Search among point defects in crystals that contain tellurium for a given change in volume per atom

Question: which of 15 point defects in crystals that contain tellurium has a change in volume per atom of 2.504 %, within 0.200 %? The change in volume per atom is calculated with r2SCAN in GPAW, one candidate at a time.

The distance to the site's neighbours of each candidate, known from earlier calculations, is listed below.

| candidate | crystal structure | defect | mean distance to neighbours (Å) |
|---|---|---|---|
| ZnHgTeS | R3m | Li-doped, cell of 28 atoms | 2.5490 |
| ZnCdTeSe | Pmm2 | 25% In | 2.8087 |
| Ga2TeSe2 | I4_1md | Sn-doped, cell of 40 atoms | 2.7864 |
| HgZnTe2 | P-4m2 | 25% Bi | 2.7720 |
| GaAgTe2 | I-42d | 25% Hg | 2.8068 |
| Be4Te3Se | P-43m | As-doped, cell of 32 atoms | 2.2305 |
| Zn4Hg2TeSe5 | P3m1 | 25% Tl | 2.9022 |
| Zn2Cd2TeS3 | P3m1 | 25% In | 2.6331 |
| Li2Cu2TeSe | P4mm | Br-doped, cell of 24 atoms | 2.9120 |
| Zn3Hg3Te5S | P3m1 | 16.7% Cu | 2.6056 |
| NaAuTe | P6_3/mmc | Pb-doped, cell of 24 atoms | 3.0940 |
| Te | P3_121 | 11.1% Be | 2.4092 |
| ScCuTeS | Pmm2 | Pb-doped, cell of 32 atoms | 2.6958 |
| Cd4TeS3 | P-43m | Br-doped, cell of 32 atoms | 2.9181 |
| Ga3CuAs2Te2 | P-4m2 | Bi-doped, cell of 32 atoms | 2.6634 |

Trend for point defects in crystals that contain tellurium from earlier results: larger distance to the site's neighbours, mostly larger change in volume per atom. The search follows this trend.

First, Li-doped ZnHgTeS is calculated, giving -1.677 %.

The value is below the target. The next candidate, Zn4Hg2TeSe5 with 25% Tl, has a larger distance to the site's neighbours (2.9022 Å) and gives 1.531 %.

From the last two results, a linear estimate places the target at a distance to the site's neighbours of about 3.0093 Å. The candidate nearest to this is Pb-doped NaAuTe, with a distance to the site's neighbours of 3.0940 Å. It gives 3.053 %.

This is too high, so a crystal with a smaller distance to the site's neighbours is next: Br-doped Cd4TeS3, with a distance to the site's neighbours of 2.9181 Å. It gives 2.474 %.

This crystal satisfies the tolerance for the target value 2.504 %, which ends the search after four runs.